# Which of the crystals of three elements reaches a target effective hole mass

Which of 11 crystals of three elements has an effective hole mass of 1.80 mₑ, within 0.08 mₑ? We calculate the effective hole mass candidate by candidate with revTPSS in VASP. Before these calculations, we relax the crystal structures with PBEsol.

We take the minimum direct gap of each candidate from earlier calculations and collect it in the table below.

```
candidate	structure	minimum direct gap (eV)
Na2FeO3	Cmc2_1	0.6
In4SbP3	I-42m	0.4
ZnBeS2	P6_3mc	3.4
YAlN2	P3m1	2.4
HfPbO3	cubic perovskite	2.4
Zn2SeS	Cm	1.9
Ga3InN4	Amm2	0.7
Ca3PbO4	C2/m	2.6
Y3TaO7	C222_1	3.9
AlIn2As3	Imm2	0.6
LiNbCl6	R-3	2.3
```

Earlier results for crystals of three elements show that those with a larger minimum direct gap mostly have a larger effective hole mass. This guides the choice of the next candidate.

1. For AlIn2As3, the first candidate, we obtain an effective hole mass of 0.10 mₑ.
2. Too low. Next comes LiNbCl6, with a larger minimum direct gap of 2.3 eV. We obtain 1.40 mₑ.
3. A straight line through the two latest results points to a minimum direct gap near 2.8 eV. Of the candidates left, Ca3PbO4 (2.6 eV) fits best. It gives 4.41 mₑ.
4. The result lies above the target. We move to a smaller minimum direct gap and choose YAlN2 (2.4 eV), which yields 1.86 mₑ.

With its value inside the tolerance around the target of 1.80 mₑ, this crystal completes the search after four runs.